Selecting among tantalum-doped crystals by substitution energy

Which of the 13 tantalum-doped crystals has a substitution energy of -5.91 eV? A result within 0.10 eV is accepted, and the substitution energy is obtained for each candidate separately from PET-OMAD-S calculations in UPET.

Earlier calculations provide the distance to the site's neighbours for every candidate, as given in the following table.

| candidate | crystal structure | defect | mean distance to neighbours (Å) |
|---|---|---|---|
| Hf5Sb4 | P6_3/mcm | Ta-doped, cell of 36 atoms | 3.180 |
| WMoO6 | P4cc | Ta-doped, cell of 32 atoms | 1.923 |
| NbB2 | P6/mmm | Ta-doped, +1.2% biaxial strain in the (0001) plane, cell of 24 atoms | 2.435 |
| Zr3NbC2N2 | R-3m | Ta-doped, cell of 32 atoms | 2.237 |
| IrO2 | P4_2/mnm | Ta-doped, cell of 24 atoms | 1.982 |
| NbTe2 | – | Ta-doped, sheet, cell of 36 atoms | 2.781 |
| ZrHfN2 | P4/mmm | Ta-doped, cell of 32 atoms | 2.258 |
| ZrTiSi4 | F222 | Ta-doped, cell of 36 atoms | 2.694 |
| Nb2PC | P6_3/mmc | Ta-doped, cell of 32 atoms | 2.192 |
| NbMoB4 | P6/mmm | Ta-doped, cell of 24 atoms | 2.414 |
| TiNb3Mo2C3 | P3m1 | Ta-doped, cell of 36 atoms | 2.157 |
| Hf | hcp | Ta-doped, cell of 36 atoms | 3.092 |
| Ti3WC4 | R-3m | Ta-doped, cell of 32 atoms | 2.171 |

The selection is guided by earlier results for tantalum-doped crystals, in which a larger distance to the site's neighbours mostly accompanies a higher substitution energy.

A first calculation is made for Ta-doped NbB2, giving 0.15 eV. Since the result exceeds the target, the next candidate should have a smaller distance to the site's neighbours. Ta-doped IrO2 is chosen (1.982 Å), and -5.88 eV is obtained. The search is concluded here, as this crystal gives the required value.